At which biaxial strain in the (110) plane does the Fermi velocity of GePb (zinc blende) come to 7.690 ×10⁵ m/s, within 0.020 ×10⁵ m/s? The question is addressed by calculations with PBE, carried out in GPAW. Runs can be carried out at 0, +0.75, +1.5 and +2.25 %, and at no other settings.

Starting at 0 %, the calculation returns 7.831 ×10⁵ m/s.

Because the opening run at the extreme end of the range already produced a value above the target, the search could move in one direction only. At +1.5 % the result was 7.585 ×10⁵ m/s.

A straight line through the last two runs reaches the target at about +0.86 %. The nearest available setting is +0.75 %, which gives 7.698 ×10⁵ m/s.

With this value inside the tolerance, no further runs are needed.

The following table collects every run described in this article, arranged in the sequence in which it was performed.

```
strain (%)  mean Fermi velocity (×10⁵ m/s)
0                                    7.831
1.5                                  7.585
0.75                                 7.698
```